Matching a required electron affinity within films that contain tantalum

The target is an electron affinity of 3.403 eV, with a tolerance of 0.070 eV, among 9 films that contain tantalum. Each candidate is calculated separately with PBEsol in GPAW 26.7.0. The table lists the band gap for each candidate, as obtained in earlier calculations.

```
candidate       crystal structure                     film  band gap (eV)
TaVCdO6(010)                   Cm                    3.7 Å            2.6
MgTa2O6(001)             P4_2/mnm                    9.2 Å            2.6
LaTaSi2O8(100)              I-4m2                    3.4 Å            1.8
LaTaO4(001)                P2_1/c                    7.6 Å            4.0
TaNO(110)                    C2/m                    3.7 Å            2.3
TaNbO5(010)                    Cm                    9.6 Å            2.1
TaCrO4(110)                I4_1md                    9.3 Å            0.8
TaBiO4(110)              I4_1/amd                   10.5 Å            3.0
TaAlSeO3(001)                   –  10 Å, Se at the surface            1.2
```

Earlier results for films that contain tantalum show that those with a larger band gap mostly have a smaller electron affinity. That guides the choice of the next candidate.

The first candidate is TaCrO4(110), with an electron affinity of 5.196 eV. That is too high, so the next pick has a larger band gap: TaVCdO6(010), with 2.6 eV. It gives 4.865 eV. The last result lies above the target. Going to a larger band gap, the choice is LaTaO4(001) with 4.0 eV, giving 1.724 eV. A straight line through the last two results puts the target at a band gap of about 3.3 eV. Of the remaining candidates, TaBiO4(110) comes closest with 3.0 eV, and it gives 4.356 eV. After four runs, the search ends without a match. Going by the results so far and the rule that guided the search, the crystal we want should have a band gap between 3.0 eV and 4.0 eV, but none of the untried candidates falls in that window. The closest result was that of TaBiO4(110), at 4.356 eV.